Our task is to find, among 9 sheets that contain sulfur, a crystal whose minimum direct gap is 0.62 eV, within 0.03 eV. We use PBE+D3(BJ) in the unnamed plane-wave code and calculate one candidate after another.

Before we start, it helps to look at the mean nearest-neighbour distance of each candidate. These values come from earlier calculations:

```
candidate             form  mean nearest-neighbour distance (Å)
InBi2SbTe4S2      2 layers                                2.878
NbReMoS6      single layer                                2.402
Hf4Se3S5          3 layers                                2.568
HfPt2S6       single layer                                2.416
In4TeSeS2         3 layers                                2.596
Hf3SeS5           2 layers                                2.549
Hf3Se5S           3 layers                                2.623
Sb2S3             3 layers                                2.533
W2SeS3            4 layers                                2.427
```

To choose well, we use what earlier results show for sheets that contain sulfur, namely that a larger mean nearest-neighbour distance mostly comes with a smaller minimum direct gap. Our first candidate, Hf4Se3S5, gives 0.71 eV. The value is above the target. We move to a larger mean nearest-neighbour distance and pick In4TeSeS2, with 2.596 Å, which gives 0.88 eV. The value for In4TeSeS2 went the wrong way, even though its mean nearest-neighbour distance suggested otherwise. So the mean nearest-neighbour distance is not all that counts, and we continue. To bring the value down, we go to a crystal with a larger mean nearest-neighbour distance: Hf3Se5S, at 2.623 Å. This gives 0.63 eV. This is the one we were after, with the target of 0.62 eV met, and the search ends after three runs.